For HfTi4Se10 (P-3m1), we look for the strain along [1-100] under uniaxial stress that gives a transverse strain of 0.29 %, to within 0.03 %. Each run is a PBE+D3(BJ) calculation in VASP 6.6.1. Only the settings -1.5, -0.75, +0.75 and +1.5 % are open to calculation, and no values in between can be tried.

We begin at +0.75 % and obtain −0.14 %.

So far the value is too low. Physics gives a clear hint here: a crystal that is stretched in one direction usually shrinks across it. Following that hint, we move to −1.5 % and obtain 0.29 %.

That is close enough to the target of 0.29 %, so we stop.